The biaxial strain in the (110) plane at which the band gap of Ga3SbP2 (I-4m2) reaches 0.28 eV, within 0.01 eV, was determined by calculations with PBEsol in VASP 6.6.1. The answer has to be looked for among -4.5, -3, -1.5 and 0 %, since runs are possible at these settings only.

At −1.5 %, the first run gave 0.38 eV. Too high a value was obtained, and one run does not show which way to go. A second run at 0 % gave 0.44 eV. A linear estimate from the last two runs puts the target at about −4.0 %, so the nearest setting available, −4.5 %, was used next. It gave 0.15 eV. A straight line through the last two runs reaches the target at about −2.5 %. The nearest available setting, −3 %, was run next and gave 0.28 eV. This lies within the tolerance, and the search was stopped after four runs.